# Selecting from crystals of three elements a crystal of given band gap

This section follows a search among 11 crystals of three elements for a band gap of 4.43 eV, within 0.20 eV, in which the candidates are calculated one at a time with G0W0@PBE in VASP 6.6.1. The geometries on which these values rest were obtained earlier by relaxation with PBE. The candidates are listed below together with their mean atomic mass, which is known already.

```
candidate  structure  mean atomic mass (u)
Si3GeO8         Immm                    24
Tl3SbS4        I-43m                   108
Ga4As3P           Cm                    67
GaAlN2        Pmc2_1                    31
Al3Sb2As        Imm2                    67
MgSiO3           R-3                    20
Tl3SbTe3         R3m                   160
MgCN2           R-3m                    16
Ga3InN4         P3m1                    48
Ge4TeSe3         R3m                    82
InCuO2          R-3m                    53
```

Earlier results for crystals of three elements show that those with a higher mean atomic mass mostly have a smaller band gap. This guides the choice among the candidates.

The first candidate is Ga3InN4, whose band gap comes out as 1.23 eV. To raise the result, a crystal with a lower mean atomic mass is chosen, namely MgCN2 at 16 u, and it yields 6.14 eV. A linear estimate through the last two points gives a mean atomic mass of about 27 u for the target. The remaining candidate closest to this is Si3GeO8, with 24 u, and the calculation gives 5.98 eV. Since the result exceeds the target, we turn to a higher mean atomic mass and take GaAlN2, with 31 u, which gives 4.13 eV. The search ends after four runs without a crystal that meets the requirement. Both the values obtained and the guiding rule indicate that a mean atomic mass between 24 u and 31 u would be needed, yet no untried candidate has a mean atomic mass in that range. Of the crystals examined, GaAlN2 came nearest, with 4.13 eV.